This record follows a search for the thickness of a hydrogen-capped film with (110) faces that brings the electron affinity of GeSn (zinc blende) to 4.036 eV, within 0.030 eV. All runs used optB88-vdW in CP2K. All crystal structures were first relaxed with PBE, and the calculations were then done on those structures. Keep in mind that runs exist for 4.4, 6.6, 8.8 and 11 Å only.

A first calculation at 11 Å yields 4.373 eV.

With the first run at the edge of the range and its value too high, there is just one direction left. We continue with 6.6 Å and obtain 4.019 eV.

This meets the target within the tolerance. In total the search took two runs.